## A target minimum direct gap among crystals of space group P3m1

Among 16 crystals of space group P3m1, we look for one with a minimum direct gap of 0.250 eV within 0.060 eV. RPBE calculations in GPAW 26.7.0 handle one candidate after the other. From earlier calculations, the volume per atom of every candidate is known:

| candidate | volume per atom (Å³) |
|---|---|
| Al5InP6 | 22.212 |
| Y2GaN3 | 16.671 |
| Pb2TeSe | 43.259 |
| Al2InP3 | 23.116 |
| Al2InSb3 | 32.928 |
| AlInAsP | 25.522 |
| Si5Sn | 23.236 |
| ZnCdSeS | 25.683 |
| AlInP2 | 24.027 |
| Zn3TeSeS | 25.162 |
| Al5InSb6 | 31.884 |
| Al5InAs6 | 25.073 |
| Al2SbAs | 27.370 |
| TiSiC2 | 12.048 |
| Si5Ge | 21.411 |
| Cd2TeSe | 34.091 |

The search draws on a trend from earlier results: crystals of space group P3m1 with a larger volume per atom mostly have a smaller minimum direct gap.

For Al5InSb6, the first candidate, the calculation yields 0.635 eV. Too high, so we choose Cd2TeSe, whose volume per atom is larger at 34.091 Å³. Its result is 0.277 eV. This crystal reaches the target of 0.250 eV within the tolerance, and the search stops.